**Selection from crystals of space group I4/mmm by mean nearest-neighbour distance**

Among 12 crystals of space group I4/mmm, one with a mean nearest-neighbour distance of 2.2308 Å within 0.0300 Å is searched for. Each candidate is calculated in turn with PBE using VASP.

The candidates are listed with their known mean atomic mass.

| candidate | mean atomic mass (u) |
|---|---|
| CaNi2Ge2 | 60.54 |
| NiCu2Ru | 71.71 |
| Ba2Tl2CuO6 | 76.63 |
| Cs3RbCl4 | 78.25 |
| TiCo3 | 56.17 |
| Sc4GaN5 | 31.96 |
| YPt2Pb2 | 178.69 |
| Hf3Nb2C5 | 78.13 |
| Sc3GaN4 | 32.58 |
| AlCo2Ni | 50.89 |
| Sc2VS4Cl2 | 37.78 |
| Zn3Bi | 101.28 |

The choice is guided by a trend seen in earlier results for crystals of space group I4/mmm: the mean atomic mass and the mean nearest-neighbour distance mostly rise together. The first candidate is NiCu2Ru, with a mean nearest-neighbour distance of 2.5732 Å. Too high. A lower mean atomic mass is chosen next, that of Sc2VS4Cl2 (37.78 u), which yields 2.3973 Å. This is too high, so a crystal with a lower mean atomic mass is taken next: Sc4GaN5, with 31.96 u. It gives 2.2009 Å. This crystal is therefore the one that was sought, and the search ends.